Using HSE06@PBE in GPAW 26.7.0, we searched for the biaxial strain in the (001) plane that brings the minimum direct gap of GaN (zinc blende) to 2.651 eV, with a tolerance of 0.010 eV. We took the crystal structures as relaxed earlier with PBE. Our runs are restricted to -0.75, 0, +0.75 and +1.5 %, which means any answer must come from among these points.

The search opened with a run at 0 %, which gave 2.747 eV. Since the value was above the target and one run alone gave no indication of direction, we tried -0.75 % next and obtained 2.784 eV. A linear estimate from the latest two points places the target at roughly +1.95 %, and the run at the nearest setting, +1.5 %, returned 2.556 eV. The last two runs, joined by a straight line, point to about +0.56 %. At +0.75 %, the nearest setting we could use, the calculation gave 2.647 eV. Since this is within the tolerance, the search was complete.